We look for a crystal with an effective hole mass of 0.386 mₑ, allowing 0.020 mₑ, among 16 crystals of space group P3m1. One candidate at a time is calculated with LDA in CP2K 2026.2. Before these calculations, the structures had been relaxed with another method, PBE. For each candidate, the band gap is already known from previous calculations:

\begin{tabular}{lr}
\hline
candidate & band gap (eV) \\
\hline
ZnPb2Te2S & 0.73 \\
B3P2N & 0.51 \\
YAl2BN4 & 1.95 \\
Al2GaN3 & 2.78 \\
YAl3B2N6 & 2.25 \\
Al3InB2N6 & 1.08 \\
Mg8TeSe3S4 & 0.91 \\
Mg2ZnTe2S & 0.35 \\
Zn2Cd4Se3S3 & 0.32 \\
MgZn2CdO4 & 0.31 \\
Al2GaBN4 & 3.46 \\
VGaC2 & 0.38 \\
Al7GaN8 & 3.40 \\
Al4InBN6 & 1.33 \\
Zr3Si5C8 & 0.73 \\
ScAl2InN4 & 1.64 \\
\hline
\end{tabular}

To choose among the candidates, we use what earlier results for crystals of space group P3m1 show: a larger band gap mostly comes with a larger effective hole mass. The first candidate is Al2GaBN4, with an effective hole mass of 0.758 mₑ. The value is too high. A smaller band gap should help, so ScAl2InN4 (1.64 eV) is next. Its result is 0.815 mₑ. Contrary to the rule of thumb, ScAl2InN4 takes the value further from the target. Clearly the band gap is not the only factor, and we go on. Since the result lies above the target, we turn to a crystal with a smaller band gap. This is MgZn2CdO4, at 0.31 eV, and it gives 0.377 mₑ. That is within the tolerance of the target, and this crystal is the one we wanted.